## A screen of crystals of two elements by band gap

The search covers 9 crystals of two elements, looking for a band gap of 3.420 eV with a tolerance of 0.100 eV. Each candidate is calculated separately with LDA in GPAW 26.7.0 with local orbitals. Geometries come from a separate, earlier relaxation with PBE+D3(BJ). For all candidates, the mean atomic mass is available beforehand:

```
candidate	structure	mean atomic mass (u)
VSe2	CdI2 type	69.6
As2Se3	P2_1/c	77.4
TaSe2	P6_3/mmc	113.0
WSe2	P6_3/mmc	113.9
GaS	P6_3/mmc	50.9
HC	P-3m1	6.5
ZrTe2	CdI2 type	115.5
ZrBr4	P2/c	82.2
ZrCl4	P2/c	46.6
```

The choice is guided by earlier results for crystals of two elements: in these, a higher mean atomic mass mostly comes with a smaller band gap.

1. First, ZrTe2 is calculated, giving a band gap of 0.000 eV.
2. The next candidate, ZrCl4, has a lower mean atomic mass of 46.6 u, chosen because the last result was too low. Its result is 3.364 eV.

This crystal meets the target of 3.420 eV, so the search ends after two runs.